For BaSr2Ti3O9 (P-3m1), the strain along [11-20] under uniaxial stress is to be found at which the band gap equals 2.656 eV within 0.005 eV. Runs are made with mBJ in VASP. All crystal structures had first been relaxed with r2SCAN before the values were calculated. Calculations are available only at the settings 0, +0.8, +1.6 and +2.4 %.

The first run, at 0 %, gives 2.757 eV.
At the outermost setting used in the first run, the value came out too high, which leaves only the settings on one side. Of these, +1.6 % is taken next and gives 2.689 eV.
From a straight line through the two latest points, the target is expected at about +2.38 %. A run at +2.4 %, the nearest possible setting, gives 2.654 eV.
The run at +2.4 % gives 2.654 eV, which satisfies the target. In all, three runs were required.